For MgSiAsP (R3m), the biaxial strain in the (0001) plane is varied until the volume per atom comes within 0.090 Å³ of 22.648 Å³, with each setting calculated in GPAW at the PBEsol level. No setting other than -3, -1.5, 0, +1.5 and +3 % can be used in a run.

At 0 %, a value of 22.224 Å³ is obtained in the first run.

Because stretching a crystal usually gives it more volume and the current value is too low, +1.5 % is chosen for the next run. It yields 22.693 Å³.

With this result inside the tolerance, the search is complete after two runs.